**Setting the surface energy of Zn2As3I (C2/c) by adjustment of the thickness of a film with (001) faces**

For Zn2As3I (C2/c), the aim is a surface energy of 0.631 J/m², within 0.007 J/m², and the quantity to be varied is the thickness of a film with (001) faces. The calculations were carried out at the PBE level in VASP. Calculations are, however, available only at 3.9, 7.7, 11.6 and 15.4 Å, so the answer must be drawn from these settings alone.

At 11.6 Å, the calculation yields 0.645 J/m².

As the value is above the target and the direction is not yet known, a second point is taken at 7.7 Å, giving 0.627 J/m².

As this is within the tolerance of the target, the search is complete, having required two runs in all.